**Search over strain along [010] under uniaxial stress for a chosen volume per atom of La2Al4Cu3Ag3 (Amm2)**

For La2Al4Cu3Ag3 (Amm2), the strain along [010] under uniaxial stress is sought at which the volume per atom comes to 18.039 Å³ (within 0.010 Å³). Calculations with PET-OMAD-S in UPET 0.3.1 were used for this. Apart from -1.6, -0.8, 0, +0.8 and +1.6 %, no settings are accessible to the runs.

The initial run was done at +0.8 % and yields 18.103 Å³. The value so far is too high. Since stretching a crystal usually gives it more volume, the next run uses 0 %, which gives 18.042 Å³. This falls within the tolerance, so the search is complete after two runs.